Target: a substitution energy of -0.727 eV, with a tolerance of 0.070 eV. Candidates: 12 gallium-doped crystals that contain sulfur. Each is calculated in turn with PET-OMat-S in UPET. From earlier calculations, the change in volume per atom of each candidate is already known:

```
candidate      crystal structure                                                             defect  change in volume (%)
Zr2Hf2Si4Se3S               I4mm                                         Ga-doped, cell of 48 atoms                  0.19
Zn5SeS4                      I-4                                         Ga-doped, cell of 30 atoms                  0.29
Cu2GeSe2S                   Imm2                                         Ga-doped, cell of 30 atoms                 -0.42
Co3S4                      Fd-3m                                         Ga-doped, cell of 28 atoms                  3.28
Zn6TeS5                       Cm                                         Ga-doped, cell of 24 atoms                  1.54
Zn7TeSe2S4                   R3m                                         Ga-doped, cell of 42 atoms                  0.69
In2CS                        R3m                                         Ga-doped, cell of 52 atoms                 -0.85
Cu2ZnSnS4                    I-4                                         Ga-doped, cell of 32 atoms                 -1.65
CdS                       I4/mmm  Ga-doped, +3% biaxial strain in the (001) plane, cell of 32 atoms                 -0.60
Ti2CuS4                   spinel                                         Ga-doped, cell of 28 atoms                  1.42
Zn5Te4S                      R3m                                         Ga-doped, cell of 40 atoms                  0.98
Cd3HgSe2S2                    Pm                                         Ga-doped, cell of 32 atoms                 -1.00
```

Among gallium-doped crystals that contain sulfur, a larger change in volume per atom has mostly gone with a higher substitution energy in earlier results, and this guides which candidate we try.

1. The first candidate is Ga-doped Co3S4, with a substitution energy of -0.144 eV.
2. That result is too high, so a crystal with a smaller change in volume per atom comes next: Ga-doped Zn6TeS5, whose change in volume per atom is 1.54 %. It gives 1.214 eV.
3. The rule of thumb fails for Ga-doped Zn6TeS5, whose result moved away from the target. The change in volume per atom alone does not settle it, so we keep going. A smaller change in volume per atom should bring the value down. So we try Ga-doped Cu2ZnSnS4, at -1.65 %. The result is -0.794 eV.

The value is within the tolerance, so the search ends with this crystal after three runs.